The target was a minimum direct gap of 2.576 eV, with a tolerance of 0.100 eV, and the candidates were 10 crystals that contain tellurium. Each run used mBJ in VASP and covered a single candidate. The calculations started from structures that had been relaxed with PBE. For every candidate, the mean atomic mass had been known beforehand. The table below gave it.

| candidate | structure | mean atomic mass (u) |
|---|---|---|
| Li2Al2TeSe3 | C2 | 54.0 |
| Sc2GeTe4 | I-4m2 | 96.1 |
| CsInTeSe | Fmmm | 113.6 |
| Zn5Te3Se2 | I-4m2 | 86.8 |
| SnTe2O6 | Pa-3 | 52.2 |
| PbTe | zinc blende | 167.4 |
| CsAlTeSe | Fmmm | 91.6 |
| Pb2TeS | P4/mmm | 143.5 |
| Cd5Te3Se2 | I-4m2 | 110.3 |
| BaTeCNCl | P2_1/m | 65.3 |

Among crystals that contain tellurium, earlier results showed that the minimum direct gap was mostly smaller where the mean atomic mass was higher. The search followed this trend.

We began with Sc2GeTe4 and obtained 0.580 eV.

The last value fell short of the target, so SnTe2O6, with its lower mean atomic mass of 52.2 u, was calculated next, giving 4.871 eV.

A straight line through the last two results put the target at a mean atomic mass of about 75.7 u. Of the remaining candidates, BaTeCNCl came nearest, at 65.3 u, and gave 3.339 eV.

Since the last result was too high, a candidate with a higher mean atomic mass was taken. For Zn5Te3Se2 (86.8 u), 2.174 eV was obtained.

After four runs, the search was stopped. The results gathered and the guiding rule placed the mean atomic mass of the wanted crystal between 65.3 u and 86.8 u, but no remaining candidate had a value there. Of the crystals computed, Zn5Te3Se2 came closest, with 2.174 eV.